We search for the biaxial strain in the (001) plane that brings the minimum direct gap of Na12CuAgAu2O8 (Amm2) to 1.71 eV within 0.01 eV, using r2SCAN+rVV10 in the unnamed code. The crystal structures come from an earlier relaxation with PBE. The available runs cover -3, -2, -1 and 0 % and no settings in between.

Starting at -2 %, the result is 1.78 eV.

That is too high, and one run does not show which way to go, so the second run uses -3 %. It gives 1.81 eV.

The linear estimate from the last two runs puts the target near +0.3 %. We run the closest setting, 0 %, and get 1.71 eV.

That result meets the tolerance, and the search ends after three runs.